## Search for the share of Sb replaced by Bi that gives Li3Sb (Fm-3m) a target band gap

At which share of Sb replaced by Bi does Li3Sb (Fm-3m) have a band gap of 0.50 eV? A deviation of up to 0.02 eV is accepted. The search uses revPBE calculations run in FLEUR. The calculations used structures relaxed earlier with PBEsol. No runs can be made at settings other than 0, 33.3, 66.7 and 100 %.

At 33.3 %, the first run gives 0.60 eV. The result lies above the target. The direction of change is not yet known. A second run follows at 100 %. It gives 0.39 eV. A linear estimate from the last two runs gives about 65 %. The closest setting available is 66.7 %. The run there gives 0.49 eV. The tolerance is met. The search concludes with three runs in total.

Every run described above appears in the next table. The order matches the order of the calculations.

```
share replaced (%)	band gap (eV)
33.3	0.60
100	0.39
66.7	0.49
```